**Matching a target maximum zone-centre phonon frequency without LO shift among crystals that contain magnesium**

The question is which of the 11 crystals that contain magnesium reaches a maximum zone-centre phonon frequency without LO shift of 559.67 cm⁻¹ within 30.00 cm⁻¹. Each candidate gets its own calculation with MACE-MPA-0+D3(BJ) in MACE 0.3.16.

The table below gives the mean nearest-neighbour distance of each candidate, taken from earlier calculations.

| candidate | structure | mean nearest-neighbour distance (Å) |
|---|---|---|
| Mg2SO4 | P2/c | 1.651 |
| Mg2Ga2Te2S3 | P-3m1 | 2.432 |
| MgHgS2 | P3m1 | 2.473 |
| MgGe2SnN4 | Cm | 1.915 |
| MgCdSeS | R3m | 2.499 |
| Mg2TiGeO6 | R3 | 1.907 |
| Mg3Zn2Se5 | I4/mmm | 2.677 |
| MgSiP2O8 | Amm2 | 1.595 |
| Mg2ZnCl6 | C2/m | 2.480 |
| MgZn2CdSe4 | Pm | 2.495 |
| MgBeCd2Te4 | Cm | 2.623 |

Earlier results on crystals that contain magnesium give a trend. Where the mean nearest-neighbour distance is larger, the maximum zone-centre phonon frequency without LO shift is mostly lower. The choice of candidate follows it.

The search starts with MgSiP2O8, whose maximum zone-centre phonon frequency without LO shift is 1229.07 cm⁻¹.

The result lies above the target. Next is Mg2Ga2Te2S3, with a larger mean nearest-neighbour distance of 2.432 Å. It gives 423.35 cm⁻¹.

The result lies below the target. Next is MgGe2SnN4, with a smaller mean nearest-neighbour distance of 1.915 Å. It gives 803.02 cm⁻¹.

Nothing was found in three runs. By the search rule and the results so far, the mean nearest-neighbour distance of the wanted crystal lies between 1.915 Å and 2.432 Å. No candidate left to try falls there. The closest was Mg2Ga2Te2S3's, 423.35 cm⁻¹.